The question here is which share of C replaced by N gives HfC (rock salt) a bulk modulus of 311.3 GPa, within 2.0 GPa. It is answered by a series of LDA calculations in VASP 6.6.1. Calculations are available only at the settings 0, 25, 50, 75 and 100 %.

At 50 %, the first calculation yields 289.1 GPa.

The value is below the target, and one result alone does not indicate the direction to go. A second run at 0 % gives 268.1 GPa.

Since the previous step led away from the target, the next setting, 100 %, lies on the opposite side. The result is 310.3 GPa.

This meets the target of 311.3 GPa within the tolerance, and the search concludes after three runs.